Setting the minimum direct gap of Al3InSb4 (Pmm2) by varying the biaxial strain in the (100) plane

Our question concerns Al3InSb4 (Pmm2): which biaxial strain in the (100) plane yields a minimum direct gap of 0.722 eV within 0.004 eV? We proceed by running PBEsol calculations in Quantum ESPRESSO 7.5. Note for reference: the atomic positions and cells were relaxed with PBE before these calculations were run. Since calculations could be done at -2.25, -1.5, -0.75 and 0 % only, the question must be answered among these values.

The first run, at -1.5 %, gives 0.738 eV.

The result lies above the target, and the direction is not yet known, so we add a run at 0 %. It gives 0.656 eV.

The target is bracketed by -1.5 % and 0 %, so we run at -0.75 % next and find 0.719 eV.

That is close enough to 0.722 eV, and the search stops after three runs.

For the record, interpolating between the runs gives about -0.868 % as the setting for exactly 0.722 eV.

All of the calculations mentioned so far appear below, listed in the order in which they were run.

```
strain (%),minimum direct gap (eV)
-1.5,0.738
0,0.656
-0.75,0.719
```